Among 8 films that contain sulfur, I searched for an electron affinity of 1.7 eV within 0.1 eV, running PBEsol in GPAW 26.7.0 for one candidate at a time. Before these calculations, all crystal structures were relaxed with r2SCAN.

Each candidate already has a calculated band gap from earlier work. These are the values:

```json
[
  {"candidate": "RbKS3(100)", "crystal structure": "Cmc2_1", "film": "14.7 Å", "band gap (eV)": 1.288},
  {"candidate": "CaSO4(100)", "crystal structure": "Cmcm", "film": "10.5 Å", "band gap (eV)": 5.636},
  {"candidate": "NaLuSeS(110)", "crystal structure": "I4_1md", "film": "11.9 Å", "band gap (eV)": 2.080},
  {"candidate": "NaYS2(11-20)", "crystal structure": "R-3m", "film": "7.9 Å", "band gap (eV)": 2.361},
  {"candidate": "YTlS2(11-20)", "crystal structure": "R-3m", "film": "7.9 Å", "band gap (eV)": 1.837},
  {"candidate": "Pb2TeS(11-20)", "crystal structure": "R-3m", "film": "8.9 Å", "band gap (eV)": 1.109},
  {"candidate": "ZrHfS4(100)", "crystal structure": "I-4m2", "film": "10.1 Å", "band gap (eV)": 0.892},
  {"candidate": "SnS2(001)", "crystal structure": "Fd-3m", "film": "7.8 Å", "band gap (eV)": 0.953}
]
```

Previous results for films that contain sulfur say that a larger band gap mostly means a smaller electron affinity, at least within this group. The search relies on that. First candidate: NaYS2(11-20), with an electron affinity of 2.7 eV. Too high. Moving to a larger band gap, I ran CaSO4(100) (band gap 5.636 eV) and got 1.7 eV. That is close enough to 1.7 eV to be within the tolerance, so this crystal is the one sought.